The aim is the biaxial strain in the (110) plane giving Al2Pt (antifluorite) a minimum optical phonon frequency of 218.76 cm⁻¹, within 1.00 cm⁻¹, found by PBEsol calculations in GPAW. The runs are restricted to 0, +1.5, +3 and +4.5 %.

The search starts at 0 %, with 238.71 cm⁻¹.

Since the result at the extreme setting was already too high, the search continues on the one remaining side with +3 %, which gives 218.63 cm⁻¹. This is within the tolerance of the target, and the search ends.